## Screening crystals of space group P3m1 for a given band gap

The task is to find, among 10 crystals of space group P3m1, one with a band gap within 0.200 eV of 3.728 eV. Each candidate requires a separate HSE06@PBE calculation in GPAW. The geometries were taken from a prior relaxation with PBE.

For every candidate the mean atomic mass is available in advance:

| candidate | mean atomic mass (u) |
|---|---|
| Al7BN8 | 19.5 |
| Zn6SeS5 | 52.6 |
| KTlSnF6 | 52.9 |
| NaLiS2 | 23.5 |
| BaSrCaMgSn2O8 | 46.8 |
| Sr3GeSe | 82.9 |
| Al2Ga3BN6 | 29.8 |
| ZnCd2S3 | 64.4 |
| RbNaGeF6 | 32.8 |
| Zn3PbTe4 | 114.2 |

In earlier results for crystals of space group P3m1, the band gap mostly falls as the mean atomic mass rises: a higher mean atomic mass goes with a smaller band gap. The candidates are chosen accordingly. Run 1: ZnCd2S3, 2.080 eV. Too low. Next: BaSrCaMgSn2O8, with a lower mean atomic mass (46.8 u). Result: 3.667 eV. With this result the crystal matches the target of 3.728 eV within the tolerance, and the search stops.